This entry searches 10 crystals of three elements for one whose minimum direct gap is 2.2 eV to within 0.1 eV. Candidates are calculated one after another with PBE+D3(BJ), using PySCF. The mean atomic mass of every candidate is already known and is listed below.

```
candidate        mean atomic mass (u)
BiTeI (P3m1)                   154.49
Bi3SbS6 (R-3m)                  94.11
Bi5SbTe9 (Cm)                  154.34
Ga4SeS3 (P3m1)                  56.76
AlBN2 (P-6m2)                   16.45
BiSb3S6 (R3m)                   76.66
CuTe2I (P2_1/c)                111.41
Sn4Se5S3 (Pm)                   80.49
InAgI4 (P2/m)                  121.71
SbBrO (P4/nmm)                  72.55
```

Among crystals of three elements, a higher mean atomic mass has generally gone together with a smaller minimum direct gap in earlier results, which helps to decide which candidate to try.

The first candidate is Sn4Se5S3, with a calculated minimum direct gap of 0.8 eV.

Since the result lies below the target, the next candidate should have a lower mean atomic mass. The crystal AlBN2, with 16.45 u, gives 2.2 eV.

The result lies within the allowed deviation from the target, and this crystal ends the search.